We are given 12 crystals of four elements and wish to find one whose mean nearest-neighbour distance lies within 0.030 Å of 2.617 Å. The mean nearest-neighbour distance is computed for a single candidate at a time, with PBE in the unnamed code.

The table lists the candidates together with their mean atomic masses, which are already known.

| candidate | mean atomic mass (u) |
|---|---|
| Cu4Sn4AsP3 (P-43m) | 74.7 |
| CdPbTeS (R3m) | 119.8 |
| Nb2V2CN3 (Cm) | 42.7 |
| LaYAl2O6 (P4/mmm) | 37.8 |
| ZrAlCN (P4/mmm) | 36.1 |
| Zr2Mo2Si3Ge (Pm) | 66.4 |
| ZnCdNi2O4 (Cm) | 44.9 |
| Li6WSiTe8 (P-42m) | 79.6 |
| ZrHfCN (Pmn2_1) | 73.9 |
| SrCaZr2O6 (Cmmm) | 40.6 |
| MgZnGe2O6 (R3) | 33.1 |
| YSc4InN6 (C2) | 39.0 |

Earlier results for crystals of four elements show that those with a higher mean atomic mass mostly have a larger mean nearest-neighbour distance. We use this to guide the choice.

Starting with ZrHfCN, the calculation gives 2.296 Å.

That is too low, so we turn to a crystal with a higher mean atomic mass: CdPbTeS, whose mean atomic mass is 119.8 u. It gives 2.933 Å.

That is too high, so we turn to a crystal with a lower mean atomic mass: Li6WSiTe8, whose mean atomic mass is 79.6 u. It gives 2.634 Å.

With this result we have found the crystal sought, and the search ends.